The task is to find which of 17 crystals that contain aluminium has a band gap of 5.12 eV, within 0.20 eV. The band gap is calculated for one candidate at a time, with r2SCANh in VASP 6.6.1. Relaxation of the structures was done first, with PBE.

The mean atomic mass of every candidate is already known. It is listed below.

```json
[
  {"candidate": "AlF3", "structure": "R-3c", "mean atomic mass (u)": 21},
  {"candidate": "MgZrAl2O6", "structure": "R32", "mean atomic mass (u)": 27},
  {"candidate": "La2LuAlO6", "structure": "Pm", "mean atomic mass (u)": 58},
  {"candidate": "Sc3AlN4", "structure": "Cmmm", "mean atomic mass (u)": 27},
  {"candidate": "AlGaIn2Sb4", "structure": "R3m", "mean atomic mass (u)": 102},
  {"candidate": "ScAl3N4", "structure": "Pm", "mean atomic mass (u)": 23},
  {"candidate": "YScAlN3", "structure": "P3m1", "mean atomic mass (u)": 34},
  {"candidate": "Al3BiO6", "structure": "R3", "mean atomic mass (u)": 39},
  {"candidate": "AlIn3SbP3", "structure": "Amm2", "mean atomic mass (u)": 73},
  {"candidate": "AlIn3O6", "structure": "R3", "mean atomic mass (u)": 47},
  {"candidate": "Al4SbAs3", "structure": "R3m", "mean atomic mass (u)": 57},
  {"candidate": "Al3Sb2As", "structure": "Imm2", "mean atomic mass (u)": 67},
  {"candidate": "Y2Sc3AlIn2N8", "structure": "Pmm2", "mean atomic mass (u)": 43},
  {"candidate": "Sc2AlGaO6", "structure": "R3", "mean atomic mass (u)": 28},
  {"candidate": "Al2AsP", "structure": "P3m1", "mean atomic mass (u)": 40},
  {"candidate": "Al2GaAs3", "structure": "P3m1", "mean atomic mass (u)": 58},
  {"candidate": "Sc2AlInO6", "structure": "R3", "mean atomic mass (u)": 33}
]
```

Earlier results for crystals that contain aluminium show a trend. Those with a higher mean atomic mass mostly have a smaller band gap. This guides the choice. The rule applies only to crystals that contain aluminium.

The first candidate is Sc2AlGaO6. Its band gap comes out at 5.90 eV.

Too high. The next pick is YScAlN3, whose mean atomic mass is higher, at 34 u. The result is 1.40 eV.

The result is too low. Next comes Sc2AlInO6, with a lower mean atomic mass of 33 u. Its value is 5.24 eV.

It matches the target of 5.12 eV. The search stops after three runs.